Among 12 crystals that contain barium, the aim is to find one with an effective hole mass of 1.1 mₑ, within 0.1 mₑ, calculating one candidate at a time with PBEsol in GPAW 26.7.0. Prior to the calculations reported here, each structure was relaxed with PBE. For each candidate, the minimum direct gap is already known from earlier calculations and is given in the following table.

| candidate | structure | minimum direct gap (eV) |
|---|---|---|
| BaCd2P2 | P-3m1 | 0.601 |
| BaZrAl2O6 | P4/mmm | 2.044 |
| Ba2NaLiSb2 | P-62m | 0.699 |
| Ba2NaLiAs2 | P-62m | 0.629 |
| BaSnO2 | R3m | 2.319 |
| BaCaYAsO6 | F-43m | 3.349 |
| BaSrTi2O6 | P4mm | 2.366 |
| BaTiAl2O6 | P4/mmm | 0.838 |
| BaHfAl2O6 | R32 | 3.136 |
| Ba2TeO | R-3m | 1.442 |
| Ba2NaLiBi2 | P-62m | 0.394 |
| Ba2NaLiP2 | P-62m | 0.742 |

As earlier results for crystals that contain barium show, those with a larger minimum direct gap tend to have a larger effective hole mass, which serves as a guide in choosing candidates.

Starting with BaCd2P2, the calculation gives 0.1 mₑ. Too low a result points to a larger minimum direct gap, and BaSrTi2O6, at 2.366 eV, is calculated next, yielding 1.3 mₑ. From a straight line through the last two points, a minimum direct gap of about 2.072 eV should meet the target. The nearest candidate left is BaZrAl2O6, at 2.044 eV, giving 0.8 mₑ. Linear estimation from the last two results gives a minimum direct gap of about 2.237 eV. Of the remaining crystals, BaSnO2, at 2.319 eV, lies nearest, and it yields 1.1 mₑ. The tolerance is satisfied, which identifies this crystal as the one the search was looking for.